Among 15 crystals of space group P1, one with a band gap of 4.23 eV is sought, within 0.20 eV. The candidates are calculated one by one with r2SCAN in the unnamed code. The input structures had been relaxed with PBEsol. For every candidate, the mean atomic mass is already available. The list follows.

| candidate | mean atomic mass (u) |
|---|---|
| HfTiV2O8 | 38 |
| Zn2In3Cd3 | 102 |
| Ni4Bi3AsP4 | 88 |
| Ge2Se3S | 69 |
| In4B2As5P | 74 |
| SiGe2SnO8 | 35 |
| YAl6GaIn4N12 | 39 |
| Si6Ge3Sn2C | 53 |
| CoCuAgRh | 83 |
| TaNb3O10 | 44 |
| Zn10Te3SeS6 | 65 |
| Zn5TeSeS3 | 63 |
| MgHf2CdFe4Re4 | 122 |
| Mg3ZnSi4N8 | 23 |
| Zn4AsPH2O10 | 29 |

Earlier results for crystals of space group P1 show a trend. Those with a higher mean atomic mass mostly have a smaller band gap. This trend guides the choice of candidates.

Candidate one is HfTiV2O8. Its calculated band gap is 0.00 eV.

The value falls short of the target. The search moves to a lower mean atomic mass. Mg3ZnSi4N8 has 23 u and gives 4.30 eV.

The result is within the tolerance of the target. This crystal is the answer, found after two runs.